For ZnCd2TeSe2 (Cm), what share of Se replaced by S gives a lattice parameter c of 10.106 Å within 0.020 Å? Calculations with r2SCAN, done in the unnamed plane-wave code, will tell us. Keep in mind that the search is limited to the settings 0, 37.5, 62.5, 87.5 and 100 %, because runs can only be carried out at these.

A first run at 0 % returns 10.362 Å. With the starting setting at one extreme and its result too high, the remaining options all lay in one direction. Following that direction, 37.5 % was run next and gave 10.228 Å.

The last two runs define a straight line, and it meets the target at about 72 %. Since 62.5 % is the nearest setting we can use, we run there and find 10.159 Å. From a linear estimate based on the last two runs, about 82 % should reach the target. The closest setting available is 87.5 %, giving 10.069 Å. Here the search stops without success. Settings 62.5 % and 87.5 % sit next to each other, and their results fall on either side of 10.106 Å, but neither is close enough. The nearer one is 87.5 %, which gave 10.069 Å. Drawing a straight line between the two results puts the target at roughly 77 %.